Goal: find which of 14 crystals of space group Aem2 has a Young's modulus of 220.9 GPa, within 6.0 GPa. The Young's modulus is calculated for one candidate at a time with MACE-MPA-0 in MACE. Each candidate and its mean nearest-neighbour distance, computed earlier:

```
candidate     mean nearest-neighbour distance (Å)
ZnCu2PbTe4                                 2.6509
CsErSe3S                                   2.6663
Mg2ZnHgTe3Se                               2.6721
ZnCu2GeTe4                                 2.6120
AlGa                                       2.5209
In2CdTe2Se2                                2.7059
La2TeSO2                                   2.4238
ScAlGaBN4                                  1.7525
ZnCdSn2Sb4                                 2.7237
ZnAg2SnS4                                  2.4150
AlInAg2Se4                                 2.4911
Mg2SiSnN4                                  1.8766
MgAg2SiS4                                  2.2820
Zn2GaAgS4                                  2.3457
```

Among crystals of space group Aem2, a larger mean nearest-neighbour distance has mostly gone with a lower Young's modulus in earlier results, so that guides which candidate to try.

1. First candidate: AlGa, with a Young's modulus of 43.5 GPa.
2. That is below the target, so the next candidate should have a smaller mean nearest-neighbour distance: ScAlGaBN4, whose mean nearest-neighbour distance is 1.7525 Å. It gives 218.8 GPa.

The search ends here, with this crystal as the answer.